This page records a search among 11 films with (010) faces that contain phosphorus for an ionisation energy of 5.39 eV, with a tolerance of 0.03 eV. Each candidate is calculated in turn with PBE in VASP 6.6.1. The table below lists the mean nearest-neighbour distance for each candidate, taken from earlier calculations.

| candidate | crystal structure | film | mean nearest-neighbour distance (Å) |
|---|---|---|---|
| Al3As2P(010) | Imm2 | 12.0 Å | 2.408 |
| AlGa2As2P(010) | Imm2 | 12.0 Å | 2.412 |
| AlGa2InP4(010) | Cm | 4.0 Å | 2.336 |
| Al3SbAsP(010) | Imm2 | 8.2 Å | 2.454 |
| Al4GaAsP4(010) | Cm | 7.9 Å | 2.360 |
| Al4As3P(010) | Cm | 6.0 Å | 2.415 |
| Al2GaIn2P5(010) | Cm | 6.0 Å | 2.400 |
| Al2Ga4Sb4AsP(010) | – | 9 Å, P at the surface | 2.554 |
| GaAlP2(010) | Pmc2_1 | 6.7 Å | 2.317 |
| Al2AsP(010) | Cm | 11.9 Å | 2.387 |
| Al3GaAs3P(010) | Cm | 10.0 Å | 2.414 |

The choice is guided by earlier results for films with (010) faces that contain phosphorus, in which candidates with a larger mean nearest-neighbour distance mostly have a lower ionisation energy.

The search begins with Al2GaIn2P5(010), giving 5.46 eV.

Too high, then, so we look for a larger mean nearest-neighbour distance and pick Al4As3P(010) (2.415 Å). The result is 5.40 eV.

This is the crystal in question, found after two runs.